This section seeks the thickness of a hydrogen-capped film with (110) faces that brings the band gap of SiC (zinc blende) to 2.30 eV within 0.04 eV, using a series of PBEsol calculations in VASP 6.6.1. The set of settings at which calculations were possible is limited to 6.2, 9.2, 12.3 and 15.4 Å.

The search begins at 12.3 Å, where the value obtained is 1.68 eV. Being too low, the first value calls for a second run, since the appropriate direction cannot be inferred from one result. At 15.4 Å, the value is 1.55 eV. As the last step led away from the target, the next setting, 9.2 Å, is chosen on the other side. It gives 1.90 eV. The change was in the right direction but insufficient. Continuing in the same direction, a calculation at 6.2 Å gives 2.33 eV. The result at 6.2 Å, 2.33 eV, satisfies the target, so 6.2 Å is taken as the answer.